The aim is a lattice parameter c of 7.7988 Å for TaAs2 (C2/m), within 0.0020 Å. The share of As replaced by Ge required is searched for with PBEsol in GPAW. No settings other than 0, 4.17, 8.33 and 12.5 % were considered in the runs.

At 8.33 %, the first run yields 7.7743 Å. As the result is too low and its dependence on the setting is not yet known, 4.17 % is tried as a second point. It yields 7.7682 Å.

The last step went the wrong way, so 12.5 %, on the other side, is tried next. It gives 7.7991 Å. The target is thus met within the tolerance after three runs. An interpolation between the runs gives about 12.45 % as the setting for exactly 7.7988 Å.